The aim is to find the biaxial strain in the (001) plane at which the density of TaNbCN (Pm) reaches 10.88 g/cm³, within 0.02 g/cm³, using PW91 calculations in SIESTA. The available settings are -1, 0, +1 and +2 %, and runs at settings in between are not possible.

A first run at 0 % comes out at 11.02 g/cm³. At present the value is too high. Physics tells us that stretching a crystal usually lowers its density, so +2 % comes next. Its result is 10.71 g/cm³. Next, +1 % is chosen as the setting nearest to +0.9 %, where a straight line through the last two runs meets the target. It gives 10.87 g/cm³. That is close enough to 10.88 g/cm³, and the search stops after three runs.

Below, the runs described in this report are given in the order in which they were performed.

<table>
<tr><th>strain (%)</th><th>density (g/cm³)</th></tr>
<tr><td>0</td><td>11.02</td></tr>
<tr><td>2</td><td>10.71</td></tr>
<tr><td>1</td><td>10.87</td></tr>
</table>